The band gap of Al2CS (R3m) should reach 1.99 eV, within 0.05 eV. The thickness of a film with (11-20) faces needed for this is found from HSE06@PBE calculations in GPAW. Structural relaxation preceded these calculations and used PBE. Calculations are available only at the following settings: 3.5, 6.9, 10.4 and 13.8 Å.

At 3.5 Å, the first run yields 2.71 eV. A value that is too high at an extreme setting leaves one direction open. The search moves to 10.4 Å, which gives 1.79 eV. The target lies between the results at 3.5 Å and 10.4 Å, so the next run is at 6.9 Å. It gives 1.99 eV. The value falls inside the tolerance around the target, 1.99 eV, and the search ends.